### Reaching a target density in CoNi4Cu5 (P-6m2) through the biaxial strain in the (0001) plane

Runs with PET-OMat-S in UPET were used to locate the biaxial strain in the (0001) plane at which the density of CoNi4Cu5 (P-6m2) equals 9.24 g/cm³ to within 0.04 g/cm³. We can run the calculations at -3, -1.5, 0, +1.5 and +3 % and at no other setting.

I started at 0 %, which gives 9.04 g/cm³. So far the value is too low. The next setting follows from the fact that stretching a crystal usually lowers its density, which points to -1.5 %. Its result is 9.24 g/cm³. With this result inside the tolerance, the search is complete after two runs.